The aim is to find the biaxial strain in the (0001) plane that gives In2TeC (R3m) a density of 6.218 g/cm³, to within 0.020 g/cm³. We run calculations with PBE in GPAW to find it. The runs are limited to -2, -1, 0, +1 and +2 %.

At 0 %, the first run gives 6.023 g/cm³. It is known that stretching a crystal usually lowers its density. The current value is too low, so the next setting was −2 %. This run gave 6.210 g/cm³. That is close enough to the target of 6.218 g/cm³. The search stops here.